Question: at which biaxial strain in the (0001) plane does GaInAsP (P3m1) reach a volume per atom of 24.954 Å³, to within 0.090 Å³? The answer comes from PBEsol calculations run in VASP. Keep in mind that results exist only at -2.4, -1.2, 0, +1.2 and +2.4 %.

The first run, at -1.2 %, gives 23.583 Å³. The value so far is too low. Since stretching a crystal usually gives it more volume, the next setting to try is +1.2 %, which gives 24.463 Å³. A straight line through the last two runs reaches the target at about +2.5 %. The nearest available setting is +2.4 %, which gives 24.912 Å³. Done: +2.4 % gives 24.912 Å³, which meets the target of 24.954 Å³. In all, the search needed three runs.

To keep track, the runs above are listed again in the table, in the same order in which they were made.

| strain (%) | volume per atom (Å³) |
|---|---|
| -1.2 | 23.583 |
| 1.2 | 24.463 |
| 2.4 | 24.912 |